Selection of films that contain cadmium by ionisation energy

Which of 13 films that contain cadmium has an ionisation energy of 6.37 eV, to within 0.04 eV? To answer this, the ionisation energy is calculated for individual candidates in turn, using PBE in GPAW 26.7.0.

For each candidate, the band gap is already known from previous calculations and is listed below.

| candidate | crystal structure | film | band gap (eV) |
|---|---|---|---|
| MgZn4CdO6(010) | Cm | 5.0 Å | 1.80 |
| CdHgS2(11-20) | R3m | 4.2 Å | 1.62 |
| BaCd2BiSb(11-20) | P3m1 | 4.9 Å | 1.09 |
| MgCd2O3(10-10) | P-3m1 | 5.6 Å | 0.72 |
| Cd5Te2Se3(100) | Imm2 | 6.8 Å | 1.45 |
| ZnCd2Se3(100) | I-4m2 | 8.5 Å | 1.41 |
| Cd2TeSe(11-20) | P3m1 | 11.3 Å | 1.24 |
| MnCdTe2(100) | Pmn2_1 | 9.2 Å | 0.68 |
| CdHgTeSe(11-20) | P3m1 | 11.4 Å | 0.87 |
| ZnCd2Te3(11-20) | P3m1 | 6.9 Å | 1.53 |
| MnCdS2(11-20) | R3m | 4.1 Å | 0.60 |
| CdPbTeSe(11-20) | R3m | 8.7 Å | 1.65 |
| MgCd4Te5(100) | Imm2 | 9.3 Å | 1.57 |

Previous results for films that contain cadmium suggest that a larger band gap is mostly accompanied by a higher ionisation energy. The next candidate is chosen on this basis.

The first candidate is CdHgTeSe(11-20), whose ionisation energy comes out as 5.25 eV. With the result too low, a candidate with a larger band gap is selected, namely CdPbTeSe(11-20) at 1.65 eV. It yields 5.11 eV. The result for CdPbTeSe(11-20) moved away from the target, contrary to the rule of thumb. This indicates that the band gap is not the sole factor. The search continues. Since the result falls short of the target, the next candidate should have a larger band gap. This is MgZn4CdO6(010) (1.80 eV), which gives 6.36 eV. The search is therefore complete, with this crystal as the result after three runs.